This entry looks for the biaxial strain in the (001) plane at which LuNbSi2O8 (I-4m2) has an in-plane stress of -14.28 GPa, within 1.00 GPa. The runs use LDA in GPAW. Calculations can be run at -3, -1.5, +1.5 and +3 % and at no other settings.

At -1.5 %, the first result is -6.65 GPa.

A value that is too high calls for a change of setting. It is known that more stretching needs more tensile stress. This points to -3 %. With -3 %, the value is -14.13 GPa. That is within the allowed distance from -14.28 GPa. The search is complete.